## Finding a given effective hole mass among crystals of space group I-4m2 that contain oxygen

The target is an effective hole mass of 2.248 mₑ, within 0.100 mₑ. The candidates are 15 crystals of space group I-4m2 that contain oxygen. They are calculated one after the other with PBE in Quantum ESPRESSO. We start from earlier calculations of the band gap. The table gives it for every candidate.

| candidate | band gap (eV) |
|---|---|
| MgZn4O5 | 1.05 |
| Zr2SiGeO8 | 4.59 |
| YNbO4 | 1.88 |
| NbBiO4 | 1.09 |
| NbAlSi2O8 | 3.10 |
| Li2TiPbO4 | 0.39 |
| LuTaO4 | 2.73 |
| Hf2SiSnO8 | 3.38 |
| VInSi2O8 | 1.06 |
| ZrGeO4 | 2.84 |
| La3Ge2N3O4 | 0.34 |
| HfTiSiGeO8 | 2.70 |
| ScNbSi2O8 | 2.87 |
| Sc2AsPO8 | 3.87 |
| ZrHfGe2O8 | 4.13 |

The choice is guided by earlier results. For crystals of space group I-4m2 that contain oxygen, a larger band gap mostly means a larger effective hole mass.

Zr2SiGeO8 is calculated first and gives 2.816 mₑ. Too high. Next comes Sc2AsPO8, whose band gap is smaller at 3.87 eV. Its result is 3.335 mₑ. The result for Sc2AsPO8 moved away from the target, against the rule of thumb. So the band gap is not all that counts. The search continues. Since the result is too high, the next choice is HfTiSiGeO8, with a smaller band gap of 2.70 eV. The calculation gives 2.272 mₑ. HfTiSiGeO8 meets the target with 2.272 mₑ. That took three runs.